This section determines the share of Sb replaced by As at which the mean nearest-neighbour distance of BaMg2Sb2 (P-3m1) reaches 3.006 Å, within 0.009 Å. The question is answered by calculations with PET-OMAD-S in UPET. Calculations can be performed only at the following settings: 0, 25, 50, 75 and 100 %.

A first calculation is carried out at 100 % and returns 2.824 Å. A result below the target at the outermost setting leaves only one direction open for the search. The calculation proceeds to 50 %, which gives 2.873 Å. The direction of the last step was correct, but its size was insufficient, so a run at 0 %, beyond the previous setting, follows. It gives 3.004 Å. The run at 0 %, giving 3.004 Å, satisfies the target of 3.006 Å after three runs.